For TaAgW3 (Cm) we ask which pressure gives a volume per atom of 16.348 Å³ within 0.020 Å³. The answer comes from a series of r2SCAN calculations carried out in VASP. Only 0, 2.5, 5 and 7.5 GPa can be chosen as settings for a run.

Our first calculation is at 5 GPa. It gives 16.188 Å³. At this point the value is too low. Recall that pressure lowers the volume per atom. Following this, we move to 2.5 GPa, which gives 16.344 Å³. That is within the tolerance, and the search ends here.